The volume per atom of RhRu3W2Mo2 (Pm) is to reach 14.28 Å³, within 0.01 Å³, by choice of the strain along [100] under uniaxial stress. Runs use PBEsol in VASP. No settings other than -3.6, -2.4, -1.2 and 0 % are available for runs.

Starting at 0 % gives 14.43 Å³. The value so far is too high. Since stretching a crystal usually gives it more volume, the next run uses −1.2 %, which gives 14.37 Å³.

The change was in the right direction but insufficient, so −2.4 % is next: 14.32 Å³. A linear estimate through the last two results gives about −3.4 %. Nearest available is −3.6 %: 14.28 Å³. That is close enough to the target, so the search stops here.

The table below gives every run in order of execution.

| strain (%) | volume per atom (Å³) |
|---|---|
| 0 | 14.43 |
| −1.2 | 14.37 |
| −2.4 | 14.32 |
| −3.6 | 14.28 |